Tuning the minimum direct gap of MgCdHF3 (Cmcm) by biaxial strain in the (001) plane

I searched for the biaxial strain in the (001) plane that gave MgCdHF3 (Cmcm) a minimum direct gap of 4.533 eV within 0.006 eV, calculating each setting with AM05 in Quantum ESPRESSO 7.5. The crystal structures had been relaxed with PBEsol before these calculations. Runs were possible at 0, +0.5, +1 and +1.5 % and at no other settings.

At +1.5 %, the first result was 4.422 eV. The result from the first run, made at an end setting, was too low. Because no setting existed past that end, the search could only continue in one direction, and +1 % gave 4.462 eV. From a linear estimate based on the last two runs, the target lay at about +0.11 %. I used 0 %, the nearest setting available, and got 4.534 eV. That was within the tolerance of the target, so the search stopped there.